Target density of AuSn (NiAs type) reached through the strain along [0001] under uniaxial stress

Calculations with r2SCAN in VASP 6.6.1 are used to find the strain along [0001] under uniaxial stress at which AuSn (NiAs type) has a density of 11.40 g/cm³, to within 0.01 g/cm³. Calculations are available for -1.5, -0.75, 0, +0.75 and +1.5 % only.

The first calculation, at +1.5 %, results in 11.33 g/cm³. So far the value is too low. 0 % is tried next, since stretching a crystal usually lowers its density. It gives 11.40 g/cm³. With this, the tolerance is satisfied. In total, two runs were made.